# Locating the biaxial strain in the (0001) plane at which Ge2BiSb3Te8 (R3m) reached the desired volume per atom

For Ge2BiSb3Te8 (R3m), the aim was to find the biaxial strain in the (0001) plane at which the volume per atom came to 30.942 Å³, to within 0.030 Å³. This was done by calculations with PBE, using VASP. Only the settings -1, -0.5, 0, +0.5 and +1 % were open to calculation.

A first run was made at 0 %. It gave 31.106 Å³.

The value obtained so far was too high. Since stretching a crystal usually gives it more volume, the next run used -1 %, which gave 30.810 Å³.

A straight line through the two most recent runs met the target at roughly -0.55 %. Since -0.5 % was the nearest available setting, it was taken next. It gave 30.950 Å³.

This lay within the tolerance of the target, and the search ended there after three runs.

All calculations mentioned in this section appear below, listed in the sequence in which they were run.

| strain (%) | volume per atom (Å³) |
|---|---|
| 0 | 31.106 |
| -1 | 30.810 |
| -0.5 | 30.950 |